One candidate at a time, LDA runs in VASP look for a crystal among 13 films that contain sulfur with an ionisation energy of 4.99 eV, within 0.08 eV. Structures come from an earlier relaxation with PBEsol.

The band gap of every candidate is known from earlier calculations and listed below.

```
candidate           crystal structure                     film  band gap (eV)
Pb2SeS(100)                    Pmn2_1                    4.3 Å           1.51
Si3SO5(110)                         –   11 Å, S at the surface           2.84
GeSnTeS(11-20)                    R3m                    4.2 Å           0.95
LaAgSO(100)                    P4/nmm                    8.1 Å           1.17
Cu2GeS3(010)                       Cc                   11.1 Å           0.45
Na4SnS4(001)                  P-42_1c                    3.5 Å           2.12
Pb5TeSe2S2(100)                  I4mm                    8.6 Å           0.69
SrCu2S2(101)                   I4/mmm                   10.7 Å           0.63
Mg5Zn5Te6S4(110)                    –   11 Å, S at the surface           1.42
K3Ag2Bi5S10(11-20)                  –  10 Å, Ag at the surface           0.68
Zn5Se2S3(11-20)                   R3m                    7.7 Å           2.27
AlPS4(100)                        I-4                   11.1 Å           1.85
Ge3TeSeS(11-20)                  P3m1                    9.9 Å           0.54
```

Among films that contain sulfur, those whose band gap is larger have mostly shown a higher ionisation energy in earlier results. The search uses this as a guide.

Na4SnS4(001) comes first. Its ionisation energy is 5.83 eV.

The result is too high. Next comes Mg5Zn5Te6S4(110), whose band gap is smaller (1.42 eV). It gives 5.64 eV.

To come down, the next choice is Pb5TeSe2S2(100), whose band gap of 0.69 eV is smaller. It gives 4.72 eV.

A straight line through the last two results puts the target at a band gap of about 0.90 eV. Of those left, GeSnTeS(11-20) comes nearest (0.95 eV) and gives 5.02 eV.

This crystal fits the target, so the search stops here.